Finding the share of Si replaced by Ge that gives TiSi (Pnma) a wanted distance to the site's neighbours

The question is which share of Si replaced by Ge gives TiSi (Pnma) a distance to the site's neighbours of 2.6207 Å, to within 0.0020 Å, and it is answered by PBE calculations in VASP. Calculations are available only at 0, 6.25, 12.5 and 25 %, so the answer has to be chosen from among these settings.

We begin at 25 % and obtain 2.6272 Å. We started at one end of the available settings, and the value there is too high. Only the settings on the opposite side can help, so the next run uses 12.5 % and yields 2.6211 Å. That is close enough to the target, and the search is complete after two runs.